We searched 10 crystals that contain barium for one with a formation energy of -1.756 eV/atom, within 0.100 eV/atom, computing the formation energy of each candidate in turn with SevenNet-0 in SevenNet.

For each candidate the volume per atom is already known from earlier calculations:

```
candidate           structure  volume per atom (Å³)
CsBaH3       cubic perovskite                26.590
BaCa                CsCl type                51.955
BaSrZrNbO6              F-43m                14.533
Ba3HfSn2O9             P4/mmm                14.736
BaGaSn4                  P3m1                29.731
Ba3LaTa3O12               R3m                14.391
BaSrTi2O6                P4mm                12.960
BaZrS3               P6_3/mmc                26.015
Ba2SrTi3O9               Pmm2                13.185
Ba4SrO5                I4/mmm                21.252
```

Earlier results for crystals that contain barium show that those with a larger volume per atom mostly have a higher formation energy, which guides the choice among these candidates. A first calculation for Ba2SrTi3O9 yields a formation energy of -3.152 eV/atom. Since the result is too low, we chose CsBaH3, whose volume per atom is larger at 26.590 Å³, and obtained -0.381 eV/atom. The last two results, taken on a straight line, call for a volume per atom near 19.938 Å³, and the best match remaining, Ba4SrO5 with 21.252 Å³, gives -2.583 eV/atom. Joining the last two results by a straight line suggests a volume per atom of roughly 23.257 Å³. The closest remaining candidate is BaZrS3, at 26.015 Å³, which yields -1.775 eV/atom. With this the target of -1.756 eV/atom is met within the tolerance, and this crystal is the answer.